The strain along [1-100] under uniaxial stress at which the density of Ga3In3AsP5 (P3m1) reaches 4.71 g/cm³, within 0.01 g/cm³, is sought. It is determined by calculations with PBEsol in VASP 6.6.1. Only the settings -2, -1, 0, +1 and +2 % can be used for runs.

A first calculation is made at 0 %, with the result 4.68 g/cm³. So far the value is too low. It is known that stretching a crystal usually lowers its density, and the search is therefore moved to −2 %, where 4.73 g/cm³ results. The last two runs, joined by a straight line, put the target at roughly −1.2 %. The run is made at −1 %, the nearest available setting, and gives 4.71 g/cm³. Agreement with the target within the tolerance is reached, and the search is closed, three runs having been made.